**Picking a crystal by its substitution energy among point defects in crystals that contain tungsten**

We are looking among 8 point defects in crystals that contain tungsten for one with a substitution energy of 0.45 eV, give or take 0.03 eV. Each candidate is calculated separately with LDA in the unnamed code. Earlier calculations provide the change in volume per atom for every candidate, listed in the following table.

| candidate | crystal structure | defect | change in volume (%) |
|---|---|---|---|
| Ti5WC6 | C2/m | B-doped, cell of 36 atoms | 0.54 |
| TiTaW2Mo4 | R-3m | Hf-doped, cell of 32 atoms | 0.81 |
| WSiGe | Cmmm | As-doped, cell of 36 atoms | 0.65 |
| TiWC2 | R-3m | Cl-doped, cell of 52 atoms | 2.33 |
| Nb2VWO8 | P2/m | F-doped, cell of 24 atoms | 0.14 |
| Ta2W2CN3 | Cmm2 | Nb-doped, cell of 32 atoms | 0.38 |
| W2Se3S | P3m1 | Te-doped, cell of 24 atoms | 1.80 |
| WMo2C3 | P-6m2 | V-doped, cell of 24 atoms | -1.07 |

For point defects in crystals that contain tungsten, earlier results point to a pattern: when the change in volume per atom is larger, the substitution energy is mostly higher as well. We choose candidates with that in mind. For As-doped WSiGe, the first candidate, the substitution energy is 0.96 eV. Above the target, so a smaller change in volume per atom is next: F-doped Nb2VWO8 with 0.14 %. Result: 0.45 eV. That is close enough to 0.45 eV. This crystal is the answer, and the search took two runs.